## On the strain along [001] under uniaxial stress required for a given maximum zone-centre phonon frequency without LO shift of TiAlRu2 (P4/mmm)

For TiAlRu2 (P4/mmm), the strain along [001] under uniaxial stress is sought at which the maximum zone-centre phonon frequency without LO shift comes to 333.68 cm⁻¹, within 2.00 cm⁻¹. Each run is a calculation with PBEsol in the unnamed plane-wave code. The set of settings at which calculations were possible is limited to 0, +1, +2 and +3 %.

The search begins at +2 %, where the value obtained is 344.81 cm⁻¹.

Being too high, the first value calls for a second run, since the appropriate direction cannot be inferred from one result. At +3 %, the value is 334.61 cm⁻¹. Since this agrees with the target of 333.68 cm⁻¹ to within the tolerance, the search concludes after two runs.